### Which pressure gives GaIn3Se3S (P3m1) the volume per atom we want?

The task is to find the pressure at which GaIn3Se3S (P3m1) has a volume per atom of 25.230 Å³, within 0.200 Å³, using PET-OMat-S+D3(BJ) calculations in UPET. Here the choice is restricted: a run can be set up at 0, 2, 4 and 8 GPa, but nowhere else.

To begin with, a calculation at 0 GPa yields 27.236 Å³. The result so far is too high, and physics points the way: pressure lowers the volume per atom. Moving accordingly to 4 GPa gives 24.681 Å³. The runs at 0 GPa and 4 GPa enclose the target, so the search moves to 2 GPa, between them, where the value is 25.735 Å³. No available setting hits the target. Between the neighbouring settings 2 GPa and 4 GPa, the results bracket 25.230 Å³ without either being close enough. Of the pair, 2 GPa comes nearest, at 25.735 Å³. Drawing a straight line between the two results suggests the target would be met at about 3.0 GPa.